A series of PBEsol calculations with GPAW 26.7.0 was used to identify the biaxial strain in the (0001) plane at which the density of states near the Fermi level of TaNbCo4 (R-3m) comes to 1.52 states/eV per atom, within 0.01 states/eV per atom. Calculations are available only at the following settings: 0, +1.5, +3 and +4.5 %.

We began at 0 %, which yields 1.46 states/eV per atom. A value below the target at the limiting setting restricted the search to the settings on the opposite side. Accordingly, +3 % was chosen for the second run, and it gave 1.52 states/eV per atom. The result is within the tolerance, so no further runs were required.